## Following the lattice parameter c of Zr2HfNbO8 (R-3m) as the pressure changes, up to the target value

Here the task is to find which pressure gives Zr2HfNbO8 (R-3m) a lattice parameter c of 34.84 Å, within 0.02 Å, and r2SCAN+rVV10 calculations in VASP 6.6.1 do the work. Keep in mind, though, that runs are possible at 0, 2.5, 5 and 7.5 GPa and nowhere in between.

First we try 0 GPa. That gives 34.93 Å. What we have so far is too high. Physics helps here: pressure usually shortens the lattice parameters. Following that, the next setting is 5 GPa, and it gives 34.72 Å. From the last two runs, a straight line suggests about 2.1 GPa. So 2.5 GPa is next, being the nearest we have, and it comes out at 34.83 Å. That is close enough, and with three runs made the search is finished.